For AlAgS2 (P3m1), the biaxial strain in the (0001) plane required for a minimum direct gap of 1.841 eV within 0.020 eV is located by successive WC runs in ABINIT. Calculations are available only at the following settings: -3, -1.5, 0, +1.5 and +3 %.

An initial run at -1.5 % gives 1.743 eV. Too low. To determine the trend, a second run is made at -3 %, yielding 1.579 eV. A straight line through the last two runs reaches the target at about -0.6 %. The nearest available setting, 0 %, gives 1.851 eV. The target of 1.841 eV is thus reached within tolerance after three runs.